Which of these 15 crystals of three elements has a maximum zone-centre phonon frequency without LO shift of 312.1 cm⁻¹, within 30.0 cm⁻¹? To find out, I calculate the maximum zone-centre phonon frequency without LO shift for one candidate at a time with PBEsol in SIESTA 5.4.2. Earlier calculations give the volume per atom for every candidate, as follows:

| candidate | volume per atom (Å³) |
|---|---|
| Cd2AsCl (R3m) | 28.72 |
| Ga2HgSe4 (I-4) | 25.14 |
| K4SnP2 (R-3m) | 35.50 |
| TiAl2W (Pmmm) | 15.39 |
| ScInSn (half-Heusler) | 26.72 |
| Na2WO4 (spinel) | 13.53 |
| ZnAgSb (half-Heusler) | 21.65 |
| NiCu2Bi (Heusler) | 14.97 |
| Ti2GaB (P6_3/mmc) | 14.46 |
| GaCuS2 (P4/mmm) | 15.43 |
| YGaN2 (R-3m) | 11.91 |
| SrAl2Si2 (P-3m1) | 22.19 |
| MgMnO3 (I4/mcm) | 9.41 |
| MgSiO3 (R-3) | 8.95 |
| LiBiO3 (R3c) | 11.95 |

The choice was guided by earlier results for crystals of three elements, where those with a larger volume per atom mostly had a lower maximum zone-centre phonon frequency without LO shift.

Starting with Na2WO4, the result was 930.5 cm⁻¹. The value is too high, so the next choice was K4SnP2, whose volume per atom is larger at 35.50 Å³. It came out at 285.5 cm⁻¹. That matches the target of 312.1 cm⁻¹ within the tolerance, so this is the crystal I was looking for. It took two runs to find it.